At which pressure does Si2SnO6 (C2) have a band gap of 3.330 eV? Tolerance 0.006 eV. Runs use PBE in Quantum ESPRESSO. We can compute at 0, 1.5, 3 and 6 GPa and at no other settings.

Initial setting 0 GPa. Got 3.268 eV. The value from the first run was too low. That run was already at an end of the available settings. So the search moves to the one side left. Next is 1.5 GPa, with 3.313 eV. Closer, still short. Further to 6 GPa. Result: 3.372 eV. By a straight line through the last two points, the target lies at about 2.8 GPa. The run at 3 GPa, the closest setting available, gives 3.341 eV. No setting meets the target. The target of 3.330 eV lies between the results for 1.5 GPa and 3 GPa. Neither result is within the tolerance. The closest is 3 GPa, with 3.341 eV. A straight line between the two results reaches 3.330 eV at about 2.4 GPa.